### Screening films that contain tellurium by ionisation energy

We look for a crystal among 12 films that contain tellurium whose ionisation energy is 5.06 eV, within 0.04 eV. The ionisation energy is calculated with LDA, using VASP 6.6.1, for one candidate after the other. For the structure relaxation, PBE was used, which is not the method behind the values shown here.

From earlier calculations, the candidates have the following values of band gap.

| candidate | crystal structure | film | band gap (eV) |
|---|---|---|---|
| Ge2SnTe3(010) | Cm | 4.3 Å | 0.58 |
| Ga2Ag2TeS3(110) | – | 8 Å, Te at the surface | 1.56 |
| Ge5Te4S(010) | Cm | 8.3 Å | 0.77 |
| BeCdTeSe(11-20) | P3m1 | 12.5 Å | 1.39 |
| HgCdTe2(11-20) | R3m | 9.4 Å | 0.81 |
| Ge4SnTe4S(010) | Cm | 4.2 Å | 0.81 |
| SnPbTeS(11-20) | R3m | 11.0 Å | 0.48 |
| Bi2Sb2Te3Se3(010) | Cm | 8.4 Å | 0.81 |
| ZnCdTeSe(11-20) | R3m | 19.7 Å | 0.84 |
| KInTe2(101) | I4/mcm | 11.3 Å | 1.19 |
| Na4MgTe2Cl2(100) | I4/mmm | 11.8 Å | 1.23 |
| LiInTe2(110) | I-42d | 9.2 Å | 1.56 |

Among films that contain tellurium, earlier results suggest that the ionisation energy is mostly higher when the band gap is larger. The search makes use of this trend.

1. We begin with Ge2SnTe3(010). Its ionisation energy comes out as 4.86 eV.
2. The value lies below the target. We therefore choose a crystal with a larger band gap, namely Ge5Te4S(010) (0.77 eV), which gives 5.06 eV.

This result meets the tolerance, so this crystal is the one we wanted.